Setting the density of WMoTe2Se2 (P2_1/m) by means of biaxial strain in the (001) plane

This section looks for the biaxial strain in the (001) plane that gives WMoTe2Se2 (P2_1/m) a density of 8.363 g/cm³, within 0.009 g/cm³. All runs use PBE+D3(BJ) in VASP. Calculations are available only at -1.6, -0.8, 0, +0.8 and +1.6 %.

Run 1 is at −0.8 % and gives 8.451 g/cm³. A result that is too high calls for a change of setting. The change is chosen because stretching a crystal usually lowers its density. +0.8 % is taken next. It yields 8.363 g/cm³. This is within the tolerance. The search ends here.